**Volume per atom of CdAs2 (I4_122) as a function of biaxial strain in the (001) plane**

For CdAs2 (I4_122), which biaxial strain in the (001) plane gives a volume per atom of 25.3 Å³, within 0.1 Å³? Each run is a PBEsol calculation in VASP. Only the following settings are available: 0, +1, +2 and +3 %.

First run: 0 %, giving 24.7 Å³.

Because stretching a crystal usually gives it more volume and the current value is too low, the next setting to try is +1 %. This yields 25.0 Å³.

The last two runs define a straight line. It hits the target near +2.0 %. The run at +2 %, the nearest setting, gives 25.3 Å³.

The target was 25.3 Å³. This result is within the tolerance, so the search ends.

All runs are collected below. They appear in the order in which they were made.

| strain (%) | volume per atom (Å³) |
|---|---|
| 0 | 24.7 |
| 1 | 25.0 |
| 2 | 25.3 |